## Target band gap in crystals of space group I-4m2

Which of 11 crystals of space group I-4m2 has a band gap within 0.2 eV of 4.9 eV? Candidates are calculated one by one with mBJ in VASP. All structures had previously been relaxed with PBE. For each candidate, the mean atomic mass is available in advance:

```
candidate	mean atomic mass (u)
ZrSiO4	31
Al3As2P	44
GeSb2Te4	118
Hf2SiGeO8	49
ZnCd2Te3	112
RbCd2AsSe	93
Mg4CdSe5	60
LuAgSO	83
Al2Ga3Sb2As3	73
Be4CdSe5	54
Zr2SiSnO8	38
```

The candidates are crystals of space group I-4m2. For such crystals of space group I-4m2, earlier results link a higher mean atomic mass with a smaller band gap in most cases. The choice relies on this link.

The first calculation, for Mg4CdSe5, yields a band gap of 3.2 eV. The result is too low, so the next candidate has a lower mean atomic mass: Zr2SiSnO8, at 38 u. It gives 4.9 eV. The value falls inside the tolerance. This is the crystal the search was for.